### Picking one of the crystals of space group R3c by its minimum direct gap

Among 8 crystals of space group R3c, which one has a minimum direct gap close to 2.91 eV? We accept anything within 0.06 eV. Each run is a PBE calculation in ABINIT. The atoms were not relaxed in these runs. That step had been done before, with PBEsol. Before any run, we have the mean atomic mass of each candidate. It is listed below.

| candidate | mean atomic mass (u) |
|---|---|
| ScAlO3 | 24 |
| AlBiO3 | 57 |
| AlInO3 | 38 |
| LiNbO3 | 30 |
| ScInO3 | 42 |
| AlGaO3 | 29 |
| ScGaO3 | 33 |
| GaInO3 | 47 |

Earlier results give us a hint for crystals of space group R3c. Those with a higher mean atomic mass mostly have a smaller minimum direct gap. We let this guide the choice. We start with LiNbO3. The result is 3.55 eV. Too high. We move to ScGaO3, whose mean atomic mass is higher at 33 u. That gives 4.02 eV. That is a step back. ScGaO3 moved away from the target, against the trend. So the mean atomic mass alone does not decide it. Since the value exceeds the target, the next candidate should have a higher mean atomic mass. I chose ScInO3 (42 u) and obtained 2.93 eV. That is close enough to the target. This crystal is the one, and it took three runs to find.